At which strain along [001] under uniaxial stress does the density of LaScO3 (Pnma) come to 5.60 g/cm³? The answer is found by calculations with PET-OMat-S in UPET. A deviation of up to 0.01 g/cm³ is accepted. Calculations are restricted to the settings -1.5, 0, +1.5 and +3 %.

Run one uses 0 %. It yields 5.67 g/cm³. The current value is too high. It is known that stretching a crystal usually lowers its density. The search therefore moves to +3 %, which gives 5.61 g/cm³. This meets the tolerance. The workflow ends the search.